Find the pressure that brings the density of TaSbO5 (I4mm) to 4.92 g/cm³ within 0.01 g/cm³. Calculations use PBE in VASP 6.6.1. Restrict the search to 0, 1.5, 3, 4.5 and 6 GPa, since these are the only settings at which runs can be carried out.

The first run, at 0 GPa, gives 4.79 g/cm³. The current result is too low. Given that pressure raises the density, 1.5 GPa is the sensible next choice, and it yields 4.86 g/cm³.

A straight line through the two latest results meets the target near 2.8 GPa, so the next run is at 3 GPa: 4.92 g/cm³. This is within the tolerance of the target, so the search ends here.